The task is to find, among 9 crystals that contain sulfur, one with a Fermi velocity of 10.554 ×10⁵ m/s to within 0.300 ×10⁵ m/s. I run AM05 in SIESTA 5.4.2 for one candidate after another.

Below, each candidate is listed with its mean atomic mass, which I already have.

\begin{tabular}{lrr}
\hline
candidate & structure & mean atomic mass (u) \\
\hline
LaS & rock salt & 85.5 \\
MnZnSeS & R3m & 57.8 \\
CdCuS2 & P3m1 & 60.0 \\
YS & rock salt & 60.5 \\
Pt2SeS & P4/mmm & 125.3 \\
GeS & WC type & 52.3 \\
Al2TeS & P4/mmm & 53.4 \\
TiS & WC type & 40.0 \\
HgS & rock salt & 116.3 \\
\hline
\end{tabular}

For crystals that contain sulfur, earlier results link a higher mean atomic mass to a higher Fermi velocity in most cases. I pick candidates with this in mind.

For GeS, the first candidate, the Fermi velocity comes out as 7.066 ×10⁵ m/s. That is too low, so I take a crystal with a higher mean atomic mass next: LaS, whose mean atomic mass is 85.5 u. It gives 7.222 ×10⁵ m/s. Since this falls short, the next candidate should have a higher mean atomic mass. I choose HgS, at 116.3 u, and get 5.258 ×10⁵ m/s. The result for HgS moved away from the target, against the rule of thumb, so the mean atomic mass is not all that counts. I continue the search. Since the value is too low, we move to a higher mean atomic mass. The candidate is Pt2SeS (125.3 u), which gives 10.749 ×10⁵ m/s. With this crystal the search is complete after four runs.